At which pressure does the lattice parameter a of MgZnSeS (P3m1) come to 3.92 Å, within 0.01 Å? I tried to answer this with PBEsol calculations in GPAW. Only the following settings could be computed: 0, 1.5, 3 and 6 GPa.

I began with 0 GPa, which gives 3.98 Å. So far the value was too high. It is well established that pressure usually shortens the lattice parameters, so the next setting to try was 1.5 GPa, and it gave 3.95 Å.

By a straight line through the last two points, the target should lie around 3.0 GPa. At 3 GPa, the nearest setting, the result is 3.92 Å. This falls within the tolerance, and I stopped there.